A target minimum direct gap among crystals of space group R32 that contain oxygen

Among 12 crystals of space group R32 that contain oxygen, the aim is to find one with a minimum direct gap of 5.01 eV, within 0.10 eV. The minimum direct gap is calculated with rSCAN in VASP, one candidate at a time. The geometries used here come from an earlier relaxation with PBE. The mean atomic mass of each candidate needs no new calculation. It is given in the table below.

```
candidate,mean atomic mass (u)
BaZrAl2O6,37.85
YAlO3,32.78
LaYSc2O6,41.37
CaZrAl2O6,28.13
ZrAl2PbO6,44.84
AlInO3,37.96
AlBiO3,56.79
ScAlO3,23.99
SrSc2PbO6,48.07
YAl2InO6,35.37
SrSc2ZrO6,36.48
AlGaO3,28.94
```

Among crystals of space group R32 that contain oxygen, a higher mean atomic mass mostly goes with a smaller value of the minimum direct gap, according to earlier results. The search uses this relation.

LaYSc2O6 is calculated first. The result is 4.51 eV.

The value falls short of the target, so the search moves to a lower mean atomic mass. The next candidate, BaZrAl2O6, has 37.85 u. It yields 3.51 eV.

The rule of thumb fails for BaZrAl2O6, whose result lies further from the target. Other factors besides the mean atomic mass must play a role. The search proceeds. Since the result is too low, a candidate with a lower mean atomic mass is chosen. CaZrAl2O6 has a mean atomic mass of 28.13 u and gives 4.15 eV.

The result is below the target. Moving to a lower mean atomic mass leads to ScAlO3, whose mean atomic mass is 23.99 u. The calculation gives 5.03 eV.

This crystal meets the target of 5.01 eV within the tolerance. Four runs were needed in total.